## SnSeS (P3m1): the biaxial strain in the (0001) plane that gives a chosen strain normal to the plane

This section asks which biaxial strain in the (0001) plane gives SnSeS (P3m1) a strain normal to the plane of -3.00 %, within 0.50 %, and answers it with PET-OMat-S+D3(BJ) calculations in UPET. Calculations can be done at -1.6, -0.8, +0.8 and +1.6 % and at no other setting.

The first value, obtained at -0.8 %, is 0.62 %.

It is known that a crystal that is stretched in a plane usually gets thinner across it. With the current value too high, the search continues at +1.6 %, which yields -3.89 %.

By a linear estimate from the last two runs, the target lies at about +1.13 %. The next run is at +0.8 %, the nearest available setting, and gives -1.50 %.

The neighbouring settings +0.8 % and +1.6 % give results on either side of -3.00 %, but neither lies within the tolerance. The closer of the two is +1.6 %, with -3.89 %. A straight line between the two results reaches -3.00 % at about +1.30 %.